Calculations with PET-MAD-S 1.6 in UPET were used to find the biaxial strain in the (0001) plane at which Y2Sc5N7 (R-3m) attains a volume per atom of 12.2 Å³, within 0.1 Å³. Only the values 0, +1, +2 and +3 % can be sampled in the calculations.

Initially, a value of 12.6 Å³ was obtained at +2 %. The result up to this point was too high. This, together with the fact that stretching a crystal usually gives it more volume, led to 0 % being calculated next, and 12.2 Å³ was obtained. This result is within the tolerance, so the search was concluded.